Which of the crystals of space group R3 reaches a given minimum optical phonon frequency

We calculate the minimum optical phonon frequency of 15 crystals of space group R3 one by one with PBE in the unnamed code until one reaches 28.7 cm⁻¹ within 6.0 cm⁻¹. Previous calculations already determine the bulk modulus for every candidate, which the table summarises.

| candidate | bulk modulus (GPa) |
|---|---|
| Co3IrSi4 | 224.7 |
| Sc2AlBiO6 | 157.6 |
| Mg2TiSiO6 | 173.5 |
| Mg2HfSiO6 | 152.2 |
| LuSc3Al2Ga2O12 | 165.2 |
| Sc2AlN3 | 142.8 |
| Li3SI | 25.7 |
| LaScAlBiO6 | 141.3 |
| Ge3Sn3P8 | 43.6 |
| AlGaIn2S6 | 78.9 |
| Zr6CN3 | 191.1 |
| LaSc2GaO6 | 147.9 |
| Cd2GeSnO6 | 149.8 |
| NiSbO3 | 144.4 |
| Li2TaAsO6 | 149.9 |

Among crystals of space group R3, a higher bulk modulus mostly goes with a higher minimum optical phonon frequency, according to earlier results. The search uses this to pick the next candidate.

We calculate Li2TaAsO6 first and obtain 178.3 cm⁻¹.

This is too high, so we turn to a crystal with a lower bulk modulus: Li3SI, with 25.7 GPa, which gives 32.6 cm⁻¹.

This crystal is the one the search looks for, so it ends here.